### Searching crystals that contain nickel for a target density

The target is a density of 3.20 g/cm³, with a tolerance of 0.20 g/cm³. There are 10 crystals that contain nickel to choose from. Each density comes from a PBE calculation in the unnamed code.

The mean atomic mass is already known for each candidate. It is listed below.

\begin{tabular}{lrr}
\hline
candidate & structure & mean atomic mass (u) \\
\hline
Ni2Si & Pnma & 48.5 \\
Al4Ni & P6/mmm & 33.3 \\
NiSi & CsCl type & 43.4 \\
AlNi & C2/m & 42.8 \\
TiAl3Ni2 & P4/mmm & 41.0 \\
NiGe2 & Pn-3m & 68.0 \\
Al6NiPd5 & P4/mmm & 62.7 \\
Al4Ni & P4/nmm & 33.3 \\
NiCu4 & P6\_3/mmc & 62.6 \\
NiSbH & P6\_3/mmc & 60.5 \\
\hline
\end{tabular}

Earlier results for crystals that contain nickel show a trend. Those with a higher mean atomic mass mostly have a higher density. This trend guides the choice of candidates.

The search starts with Ni2Si. The result is 7.29 g/cm³. This is too high. So a crystal with a lower mean atomic mass is next: Al4Ni (P6/mmm), with 33.3 u. It gives 3.15 g/cm³. The search is complete after two runs. This crystal meets the target.